**Search over share of Pb replaced by Sn for a set density in CaPb3 (Cu3Au type)**

Calculations with r2SCAN, run in VASP 6.6.1, are used to find the share of Pb replaced by Sn at which CaPb3 (Cu3Au type) has a density of 9.2 g/cm³ to within 0.1 g/cm³. No settings other than 0, 33.3, 66.7 and 100 % are available for calculation.

At 33.3 %, the first result is 8.3 g/cm³. The result falls short of the target. To find the direction, a second run is made at 100 %, which gives 6.2 g/cm³.

A straight line through the last two runs reaches the target at about 5 %. The nearest available setting is 0 %, which gives 9.2 g/cm³. That is close enough to 9.2 g/cm³, and the search finishes here.